## The mean nearest-neighbour distance of crystals with the zinc-blende structure and a search for a target value

There are 12 crystals with the zinc-blende structure to choose from, and the one wanted has a mean nearest-neighbour distance of 2.0921 Å, to within 0.0300 Å. Its mean nearest-neighbour distance is found by calculations with MS2 in VASP, done for one candidate after another. The table below lists the known mean atomic mass for each of the candidates.

| candidate | mean atomic mass (u) |
|---|---|
| SiC | 20 |
| InP | 73 |
| ZrC | 52 |
| ScN | 29 |
| SiPb | 118 |
| InN | 64 |
| CdTe | 120 |
| InAs | 95 |
| ScAs | 60 |
| AlP | 29 |
| HfN | 96 |
| InSb | 118 |

Earlier results for crystals with the zinc-blende structure show that those with a higher mean atomic mass mostly also have a larger mean nearest-neighbour distance. This was used to guide the choice of candidates.

1. The first calculation is for InN and gives 2.1655 Å.
2. Since the result is above the target, a crystal with a lower mean atomic mass is chosen next. This is ZrC, whose mean atomic mass is 52 u, and it gives 2.1973 Å.
3. The result for ZrC does not follow the rule of thumb and lies further from the target. This means that other things besides the mean atomic mass play a part, and the search goes on. Since the result is above the target, a crystal with a lower mean atomic mass is chosen next. This is ScN, whose mean atomic mass is 29 u, and it gives 2.1199 Å.

With this value inside the tolerance, this crystal is the one that was looked for.